The aim was to find, among 10 crystals that contain aluminium, one whose band gap is 4.060 eV to within 0.200 eV. I used PBE in GPAW 26.7.0 and calculated one candidate at a time. The structures used here were relaxed beforehand with PBEsol.

The table below gives the known mean atomic mass of every candidate.

| candidate | structure | mean atomic mass (u) |
|---|---|---|
| AlGa2As2P | P3m1 | 58 |
| TiAl2GaO6 | R3 | 27 |
| AlIn4Sb2As3 | C2 | 95 |
| Al2SbAs | Cm | 63 |
| ScAlO3 | C2/m | 24 |
| Nb6AlBi | Pm-3 | 99 |
| SrHfAl2O6 | Imm2 | 42 |
| Y2V2AlSb | Amm2 | 71 |
| Al3InN4 | Pmn2_1 | 31 |
| Al2In | I4/mmm | 56 |

For crystals that contain aluminium, earlier results indicate that a higher mean atomic mass mostly goes with a smaller value of band gap, and I chose the candidates with this in mind.

The first candidate is Al2In, and its band gap comes out as 0.000 eV. Since the result is too low, the next candidate has a lower mean atomic mass. I chose TiAl2GaO6 (27 u), which gives 0.000 eV. Too low, so I looked for a lower mean atomic mass and took ScAlO3 (24 u). The result is 4.239 eV. This is the crystal sought, with a value that matches 4.060 eV within the tolerance.